At which strain along [100] under uniaxial stress does the minimum direct gap of V2O5 (P2_1/m) reach 2.18 eV, within 0.01 eV? Calculations with MS1 in VASP answer this. Before these calculations, the structures were relaxed with another method, r2SCAN+D3(BJ). Runs could be performed at -1.2, 0, +1.2 and +2.4 % and at no other settings.

To begin with, a run at +1.2 % gives 2.21 eV. Too high as it stands, the result leaves the direction open, so the next run is placed at +2.4 %. It gives 2.24 eV.

By a linear estimate from the last two runs, the target lies at about 0.0 %. At 0 %, the nearest setting available, the value is 2.18 eV. Since this is within the tolerance of the target value, the search was complete after three runs.